One by one, 8 crystals of space group P-62m are calculated with LAK in VASP, with the goal of finding a density of states near the Fermi level of 0.28 states/eV per atom within 0.01 states/eV per atom. The structures used here had previously been relaxed with PBE. Each candidate's mean atomic mass, known beforehand, appears in the table below.

| candidate | mean atomic mass (u) |
|---|---|
| FePtP | 93.97 |
| FePtSb | 124.23 |
| MnPdAs | 78.76 |
| Ti6Sn2B | 59.49 |
| Pd6SiGe2 | 90.21 |
| Mn2P | 46.95 |
| MnNiP | 48.20 |
| Mn2Sb | 77.21 |

Among crystals of space group P-62m, a higher mean atomic mass has mostly gone together with a lower density of states near the Fermi level in earlier results, and the search makes use of this.

Starting with MnNiP, we obtain a density of states near the Fermi level of 0.50 states/eV per atom. This is too high, so a crystal with a higher mean atomic mass is chosen next: Pd6SiGe2, with a mean atomic mass of 90.21 u. It gives 0.24 states/eV per atom. The last two results, joined by a straight line, point to a mean atomic mass of about 83.75 u. We take MnPdAs, whose mean atomic mass of 78.76 u is closest, and obtain 0.28 states/eV per atom. Since this result falls within the tolerance, this is the crystal that was sought, found after three runs.